# Screening crystals of three elements for a given volume per atom

The aim is to find which of 14 crystals of three elements has a volume per atom of 27.443 Å³, within 0.700 Å³. The volume per atom is calculated with SevenNet-0+D3(BJ) in SevenNet, one candidate at a time. Each candidate's mean atomic mass is known beforehand and appears in the following table.

| candidate | mean atomic mass (u) |
|---|---|
| ZrHfO4 (I4_1/a) | 56 |
| Li2Nb4O11 (C2/m) | 33 |
| ZrHf2S6 (P-3m1) | 71 |
| LiGaBr4 (Cmmm) | 66 |
| LaPtBi (half-Heusler) | 181 |
| ZrSnS4 (P2/m) | 56 |
| AlGaO3 (R32) | 29 |
| Ca4SiGe (P4/mmm) | 44 |
| TaBi3O7 (P-1) | 84 |
| GaAl3N4 (C2/m) | 26 |
| Al3InO6 (R3) | 29 |
| MgSiO3 (R3c) | 20 |
| VCu3Te4 (P-43m) | 94 |
| MgNb2O6 (P2_1/c) | 34 |

Among crystals of three elements, a higher mean atomic mass has mostly gone with a larger volume per atom in earlier results, and the search makes use of this.

The search begins with GaAl3N4, and the calculation gives 10.005 Å³. This is too low, so the next candidate should have a higher mean atomic mass: TaBi3O7, with 84 u. It gives 14.790 Å³. The result lies below the target, so the search turns to LaPtBi, whose mean atomic mass of 181 u is higher. Its calculated value is 27.156 Å³. This crystal meets the target of 27.443 Å³ within the tolerance, and the search ends after three runs.